The question here is at which biaxial strain in the (0001) plane the volume per atom of ZrSe2 (R-3m) reaches 26.6 Å³, within 0.1 Å³. Calculations with optB88-vdW in VASP 6.6.1 answer it. Keep in mind that we can only run the calculations at -1.5, -0.75, 0, +0.75 and +1.5 %, so the answer has to be one of those settings.

At -1.5 %, the starting point, the result is 26.0 Å³. The current result is too low, and stretching a crystal usually gives it more volume. Putting those two together, the next setting to try was -0.75 %. It gave 26.2 Å³. The last two points, joined by a straight line, hit the target at about +0.75 %. The nearest setting to that is +0.75 %, which comes out at 26.8 Å³. From the last two runs, a linear estimate gives about +0.25 %. Taking the nearest available setting, 0 %, the result is 26.5 Å³. Since this is within the tolerance, the search is finished, with four runs in total.